**Matching a required band gap within a set of crystals that contain oxygen**

We now seek, among 10 crystals that contain oxygen, a crystal with a band gap of 7.220 eV, allowing 0.300 eV. The band gap is obtained with r2SCAN+D3(BJ) in VASP for one candidate after another.

For each candidate, the mean nearest-neighbour distance is already known from previous calculations, and the table below gathers them.

| candidate | structure | mean nearest-neighbour distance (Å) |
|---|---|---|
| SO2 | P4_12_12 | 1.44 |
| LiLa4AuO8 | Cmmm | 2.23 |
| AuO2F6 | P-1 | 1.75 |
| CO2 | Cmce | 1.17 |
| CO2 | Pbcn | 1.17 |
| SbAsO4 | P2_1/m | 1.75 |
| SnSiO4 | Cmmm | 1.83 |
| W4Se5O3 | Cm | 2.24 |
| ZrHfMo4O16 | C2/m | 1.79 |
| SnO2 | CdI2 type | 2.09 |

Earlier results for crystals that contain oxygen show that those with a larger mean nearest-neighbour distance mostly have a smaller band gap. This guides the choice of the next candidate. Starting with SbAsO4, we find a band gap of 3.776 eV. The value falls short, so we pick CO2 (Cmce), whose mean nearest-neighbour distance is smaller at 1.17 Å. It yields 7.215 eV. With this, the crystal that matches the target of 7.220 eV has been found.